For SiGe (P-6m2), the aim is an in-plane stress of 1.13 GPa, within 0.30 GPa, and the quantity to be varied is the biaxial strain in the (10-10) plane. The calculations were carried out at the PET-MAD-S 1.6 level in UPET. Calculations are, however, available only at -1.5, -0.75, +0.75 and +1.5 %, so the answer must be drawn from these settings alone.

The calculation at +1.5 % returns 2.50 GPa.
Because more stretching needs more tensile stress, a value that is too high indicates which side of the range to explore. The next run, at -0.75 %, yields -1.20 GPa.
Drawing a straight line through the two most recent results, one expects the target at roughly +0.67 %. At +0.75 %, the nearest available setting, the value is 1.31 GPa.
With the target met to within the tolerance, nothing further is required.